Aim: find the pressure at which Ti3GeC2 (P6_3/mmc) has a shortest interatomic distance of 2.070 Å (tolerance 0.001 Å). Method: PBEsol, run in the unnamed code. The available settings are -2, -1, 0, 0.3, 0.7, 1.5, 3, 5, 7.5 and 10 GPa. No runs are possible between or beyond them.

Starting at 0 GPa gives 2.074 Å. 5 GPa next, because the value is too high and pressure usually brings the atoms closer together. Result: 2.062 Å.

From a linear estimate the target lies at about 1.67 GPa. The run at 1.5 GPa, as near as is available, gives 2.070 Å. Inside the tolerance, so search finished. Total: three runs.

The runs, tabulated in the order they were performed:

```
pressure (GPa),shortest distance (Å)
0,2.074
5,2.062
1.5,2.070
```